For Co2NiRuSi8 (Cm), the mean nearest-neighbour distance is to be brought to 2.2995 Å, within 0.0005 Å, by varying the shear strain between [001] and [010]. Calculations with r2SCAN in VASP 6.6.1 supply the values. Results can be obtained at 0, +2.25, +4.5 and +6.75 %, but not at intermediate settings.

The first run, at 0 %, gives 2.3087 Å. A value too high at the extreme setting leaves settings on one side only. Of these, +2.25 % comes next. Its result is 2.3070 Å. The last step went the right way but not far enough. The next run, at +6.75 %, gives 2.2993 Å. The search ends here, after three runs. The result is within the tolerance.